**Finding the strain along [001] under uniaxial stress at which Ag3Pd (I4/mmm) has the desired maximum zone-centre phonon frequency without LO shift**

Calculations with PBE, run in the unnamed code, are used to find the strain along [001] under uniaxial stress that gives Ag3Pd (I4/mmm) a maximum zone-centre phonon frequency without LO shift of 175.8 cm⁻¹ within 0.5 cm⁻¹. The available settings are limited to -1.5, 0, +1.5 and +3 %, and no runs can be made at other values.

A first run is made at 0 %. It gives 173.5 cm⁻¹. Too low. With one run only, the direction is unclear, and a second run at +1.5 % is made. It yields 170.2 cm⁻¹. Drawing a straight line through the last two results places the target at about -1.0 %. The run is made at -1.5 %, the nearest setting, and gives 176.1 cm⁻¹. This is within the tolerance, and the search ends here.

All runs described above are listed below in the order in which they were made.

```
strain (%)  max. phonon at Γ, no LO shift (cm⁻¹)
0                                          173.5
1.5                                        170.2
-1.5                                       176.1
```